Finding a crystal with a set ionisation energy among films with (010) faces

My aim is a crystal among 13 films with (010) faces with an ionisation energy of 3.60 eV, give or take 0.10 eV. I run PBE calculations in Quantum ESPRESSO for one candidate after another. Earlier calculations already provide the band gap of each candidate. I list these values here.

| candidate | crystal structure | film | band gap (eV) |
|---|---|---|---|
| Al3AsP2(010) | Imm2 | 11.8 Å | 1.080 |
| MgSiN2(010) | Pna2_1 | 6.5 Å | 2.642 |
| TaTlS3(010) | Pnma | 3.5 Å | 1.259 |
| YTaO4(010) | C2/c | 5.5 Å | 4.067 |
| ScAlGaN3(010) | Imm2 | 8.8 Å | 1.930 |
| LaTaO4(010) | Cmc2_1 | 7.5 Å | 3.292 |
| MgBe3O4(010) | Cm | 7.1 Å | 3.912 |
| Y2Sc3N5(010) | Immm | 7.0 Å | 0.243 |
| InCuSeS(010) | Cc | 4.0 Å | 1.353 |
| Sc5InN6(010) | C2/m | 9.7 Å | 0.736 |
| CsPbI3(010) | Pnma | 4.9 Å | 3.059 |
| Zn3HgS4(010) | Cm | 5.9 Å | 2.061 |
| Ga4As3P(010) | Cm | 4.0 Å | 1.619 |

Among films with (010) faces, earlier results show that a larger band gap mostly goes with a higher ionisation energy. I let this guide which candidate to try.

I started with TaTlS3(010). Its ionisation energy comes out as 6.36 eV.

Above target, so the next candidate is Y2Sc3N5(010), with a smaller band gap of 0.243 eV. It gives 3.33 eV.

A straight line through the last two results puts the target at a band gap of about 0.334 eV. Of the remaining candidates, Sc5InN6(010) comes nearest (0.736 eV), and it gives 3.63 eV.

This is the crystal I was looking for, so the search ends after three runs.